### Locating a crystal with a given shear modulus among crystals that contain cadmium

The task is to find, among 9 crystals that contain cadmium, one with a shear modulus of 32 GPa within 1 GPa. Candidates are calculated one after another using Stillinger-Weber in LAMMPS 22 Jul 2025.

Earlier calculations have already provided the volume per atom for all the candidates, which are listed here.

| candidate | volume per atom (Å³) |
|---|---|
| Cd4SeS3 (Amm2) | 25.53 |
| CdZnS2 (Pmc2_1) | 22.18 |
| Zn2CdTe3 (P6_3mc) | 30.13 |
| Zn3CdHg2Se3S3 (Cm) | 23.71 |
| Zn3CdTeSe2S (Pmm2) | 24.73 |
| Cd4HgTe4Se (Imm2) | 32.66 |
| Cd2Hg6Se3S5 (P3m1) | 26.11 |
| ZnCdTe2 (I-42d) | 31.06 |
| ZnCd3HgTe5 (P1) | 32.72 |

In earlier results for crystals that contain cadmium, crystals with a larger volume per atom have usually had a lower shear modulus. The search makes use of this trend.

The search begins with ZnCd3HgTe5, for which the result is 19 GPa. Too low. A smaller volume per atom should help, so Cd2Hg6Se3S5 is next, with a volume per atom of 26.11 Å³. It gives 25 GPa. This is too low, so the next candidate should have a smaller volume per atom: CdZnS2, with 22.18 Å³. It gives 32 GPa. CdZnS2 gives 32 GPa, which meets the target of 32 GPa. That completes the search after three runs.